A screen of crystals that contain lanthanum for a target shear modulus

The question is which of 10 crystals that contain lanthanum has a shear modulus of 9.05 GPa, within 2.00 GPa. The shear modulus is calculated for one candidate at a time with PET-OMat-S in UPET.

The following table shows the mean nearest-neighbour distance for each candidate. The values come from earlier calculations.

```
candidate   structure  mean nearest-neighbour distance (Å)
La2ZnAu        P4/mmm                                 3.26
LaCdGe          P-6m2                                 2.89
La2Ag17          R-3m                                 2.88
LaVN2          P4/mmm                                 2.34
La2CrFeO6       Fm-3m                                 2.13
LaAlInAu3        P2/m                                 2.84
CaLaPd4Ge4       C2/m                                 2.68
AcLa           P4/mmm                                 3.85
La3In4Cl       I4/mcm                                 3.04
La2Sn        P6_3/mmc                                 3.34
```

For crystals that contain lanthanum, the mean nearest-neighbour distance and the shear modulus tend to move in opposite directions. A larger mean nearest-neighbour distance usually means a lower shear modulus. The search uses this pattern. The calculation for LaVN2 comes first. Its shear modulus is 71.45 GPa. The value is too high. The search moves to a larger mean nearest-neighbour distance. For AcLa, with 3.85 Å, the result is 9.98 GPa. With this result the search is complete after two runs. This crystal is the answer.